To find which of 11 crystals of three elements has a volume per atom of 16.65 Å³ within 0.60 Å³, candidates are calculated one at a time with PET-MAD-S 1.6 in UPET.

The candidates and their known mean atomic mass are as follows:

```
candidate,structure,mean atomic mass (u)
ZnSnP2,I-42d,61.5
Sc3AlN4,P4/mmm,27.2
YAgSi,P-62m,75.0
In5As2P3,Cm,81.7
ScGaP2,P-4m2,44.2
CuPN2,I-42d,30.6
TaSiC2,Pm,58.3
Pb2SeS,P4/nmm,131.4
Si4GeC,Cm,32.8
K3VO4,I-42m,29.0
Si3Ge4Sn,Pm,61.7
```

In earlier results for crystals of three elements, mean atomic mass and volume per atom have mostly risen together, a higher mean atomic mass going with a larger volume per atom. This helps decide which candidate to try.

Starting with ZnSnP2, the volume per atom comes out at 22.67 Å³. The result is above the target. The next candidate, Si4GeC, has a lower mean atomic mass of 32.8 u and gives 16.70 Å³. This crystal is the one that was looked for, so the search ends after two runs.